The biaxial strain in the (10-10) plane at which the mean nearest-neighbour distance of GaInP2 (R3m) reaches 2.424 Å, within 0.002 Å, was determined from GFN1-xTB calculations performed with tblite 0.8.0. The search is limited to the values -3.6, -2.4, -1.2 and 0 %, at which calculations can be performed.

The first calculation, performed at −3.6 %, yielded 2.412 Å.
The value obtained so far was too low. Since stretching a crystal usually moves its atoms apart, the search moved to −1.2 %, which gave 2.438 Å.
A linear estimate from the previous two runs suggests −2.5 %. Accordingly, −2.4 % was chosen as the nearest available setting, yielding 2.424 Å.
This result agrees with the target within the tolerance, so that no further runs were required.